# A crystal with a set ionisation energy among single layers

Goal: find among 12 single layers one with an ionisation energy of 4.505 eV within 0.100 eV. Candidates are calculated one after another using PBE in VASP. The band gap of each candidate is known from earlier calculations. The table below lists them.

```
candidate       band gap (eV)
CuAuO4F2                  1.1
GeP                       1.6
Zn3SiGe2Cl18              2.5
WO2                       1.4
MnZnCl4                   1.9
Al3Se2S                   2.0
Zr2Hf2Te3Se3S2            0.2
Al2SeS2                   0.6
PbO2                      1.3
CuAuBr2O4                 0.7
H3OF                      7.1
HfTe2                     0.0
```

Known trend for single layers: band gap and ionisation energy mostly rise together. The choice of candidates follows this. Candidate 1 is Al2SeS2. The calculated ionisation energy is 4.034 eV. The value is too low, so the search moves to a larger band gap. CuAuO4F2 has 1.1 eV, and its result is 7.010 eV. Drawing a straight line through the last two results gives a band gap of about 0.7 eV. CuAuBr2O4, at 0.7 eV, is the nearest candidate left. Its result is 6.535 eV. No crystal found. Expected band gap: between 0.6 eV and 0.7 eV, going by the results and the rule used to guide the search. No candidate left to try lies in that interval. Best result was Al2SeS2, with 4.034 eV.